Search for a chosen work function among films with (100) faces that contain silicon

A work function of 4.93 eV, within 0.05 eV, is sought among 10 films with (100) faces that contain silicon. Candidates are calculated one after another with PBE in GPAW.

Earlier calculations give the mean nearest-neighbour distance of each candidate. The table below lists them.

```
candidate,crystal structure,film,mean nearest-neighbour distance (Å)
ScTaGa2Si2(100),C2,4.5 Å,2.6231
TaSiAs(100),P4/nmm,5.3 Å,2.6036
HfSi(100),Pnma,6.9 Å,2.5474
PdSi(100),Pnma,11.2 Å,2.4351
NbReSi4(100),C2/m,4.0 Å,2.5569
Pd2SiGe(100),Pmma,7.3 Å,2.5049
NiSi(100),Pnma,10.4 Å,2.2870
PtSi(100),Pnma,11.3 Å,2.4133
Pt2W5Si5Ge3(100),–,"8 Å, Pt at the surface",2.6044
Zr2HfTiSi4(100),–,"8 Å, Hf at the surface",2.5284
```

The search was guided by earlier results for films with (100) faces that contain silicon. In these, the work function is mostly smaller where the mean nearest-neighbour distance is larger.

The search begins with TaSiAs(100), which gives 4.68 eV. This lies below the target. A smaller mean nearest-neighbour distance is needed. NbReSi4(100) has 2.5569 Å and gives 4.49 eV. The value for NbReSi4(100) moved away from the target, against expectation. The mean nearest-neighbour distance is therefore not the whole story. The search goes on. Next, with a smaller mean nearest-neighbour distance: Pd2SiGe(100) (2.5049 Å), giving 4.75 eV. From the last two results, a linear estimate gives a mean nearest-neighbour distance of about 2.4689 Å. The next candidate is PdSi(100), with 2.4351 Å. It gives 4.84 eV. The value is too low. The search moves to a smaller mean nearest-neighbour distance. PtSi(100), with 2.4133 Å, gives 4.95 eV. This is the crystal that was looked for. No further crystals were checked.